Our target is a minimum direct gap of 1.327 eV for Mo3SnS8 (P-6m2), within 0.005 eV. We vary the biaxial strain in the (0001) plane and calculate each setting with r2SCAN+D3(BJ) in GPAW 26.7.0. We restrict the search to -0.5, 0, +0.5 and +1 %, since the setup allows runs at these settings only.

We begin with a run at 0 %, which gives 1.419 eV. This is too high, and one run does not show which way to go, so we make a second run at −0.5 %. It gives 1.421 eV. The direction is wrong, so the next run is at +1 %, on the opposite side. It yields 1.330 eV. The value is close enough to 1.327 eV, so no further runs follow.